For 8 sheets that contain tellurium, the question is which one has an ionisation energy of 5.10 eV, give or take 0.02 eV. The ionisation energy of each candidate is calculated in turn with LAK in VASP 6.6.1. For the crystal structures, a prior relaxation with r2SCAN was used.

Earlier calculations give the band gap for every candidate, as listed here.

| candidate | band gap (eV) |
|---|---|
| PbSb2Te4 | 1.038 |
| Mo2TeSe3 | 1.454 |
| In4Te2SeS | 1.942 |
| PbBi2Te4 | 1.441 |
| BiAs5Te7Se2 | 0.643 |
| Mo2TeS3 | 1.574 |
| Pb3Bi2Sb4Te12 | 1.155 |
| Mo2TeSe2S | 1.496 |

Within sheets that contain tellurium, earlier results point to a higher ionisation energy for those with a larger band gap, in most cases. This serves as a guide in the search.

A first calculation for Mo2TeS3 yields an ionisation energy of 5.58 eV.

The result exceeds the target. Moving to a smaller band gap, the next candidate is PbSb2Te4 (1.038 eV), which gives 5.09 eV.

With this result, the search has found its crystal.